Calculations with PBE in SIESTA 5.4.2 are used to find the biaxial strain in the (001) plane that brings the mean nearest-neighbour distance of Zr2HfN3 (P2/m) to 2.2650 Å, within 0.0010 Å. Calculations can be done at -1.5, -0.75, 0, +0.75 and +1.5 % and at no other setting.

The first run, at 0 %, gives 2.2768 Å. It is known that stretching a crystal usually moves its atoms apart. With the current value too high, the search continues at -0.75 %, which yields 2.2712 Å. The last two runs, joined by a straight line, point to about -1.58 %. At -1.5 %, the nearest setting available, the result is 2.2656 Å. The result lies close enough to 2.2650 Å, so the search stops after three runs.

The runs discussed so far appear in the table below, in chronological order.

```json
[
  {"strain (%)": 0, "mean nearest-neighbour distance (Å)": 2.2768},
  {"strain (%)": -0.75, "mean nearest-neighbour distance (Å)": 2.2712},
  {"strain (%)": -1.5, "mean nearest-neighbour distance (Å)": 2.2656}
]
```